**Screening of crystals that contain aluminium by formation energy**

Calculations with PET-OMAD-S in UPET were made, one candidate at a time, to find which of 11 crystals that contain aluminium had a formation energy of -0.61 eV/atom within 0.05 eV/atom.

Each candidate's mean atomic mass, known beforehand, is given in the table below.

| candidate | structure | mean atomic mass (u) |
|---|---|---|
| TaAl6W | P4/mmm | 65.84 |
| Sc2AlInN4 | R-3m | 35.97 |
| TiNbAl2 | Heusler | 48.68 |
| YSc4Al4InN10 | P-1 | 31.58 |
| Al3Cu3Ir2 | P3m1 | 82.00 |
| YSc4AlN6 | C2 | 31.65 |
| Al2GaInN4 | P2/m | 36.82 |
| Al3Ag3AuSb | Pmm2 | 90.41 |
| Al2GaInSb2As2 | Fmm2 | 78.98 |
| Al6SbAs4P | R3 | 51.19 |
| AlIn4SbAs6 | C222 | 88.13 |

Earlier results for crystals that contain aluminium showed that those with a higher mean atomic mass mostly had a higher formation energy. This guided the choice of candidates. The first candidate was TiNbAl2, with a formation energy of -0.17 eV/atom. This was too high, so a crystal with a lower mean atomic mass came next: YSc4AlN6, whose mean atomic mass was 31.65 u. It gave -1.83 eV/atom. Too low, so the search moved to a higher mean atomic mass, choosing Al2GaInN4 at 36.82 u. It gave -0.59 eV/atom. This was the crystal that was sought, and the search stopped after three runs.